### Search over share of As replaced by P for a given bulk modulus of Al3Ga2InAs6 (Cm)

For Al3Ga2InAs6 (Cm), the bulk modulus depends on the share of As replaced by P. Runs with PBEsol in the unnamed code find the share of As replaced by P that gives 79.50 GPa, within 0.60 GPa. Runs are possible only at 16.7, 66.7, 83.3 and 100 %.

Start at 66.7 %. The run gives 77.31 GPa.

Too low. With one run, the way to go is unclear. The second run, at 83.3 %, gives 79.64 GPa.

The run at 83.3 % gives 79.64 GPa. This meets the target of 79.50 GPa. Total: two runs.

Interpolating between runs, the setting for exactly 79.50 GPa is about 82.3 %.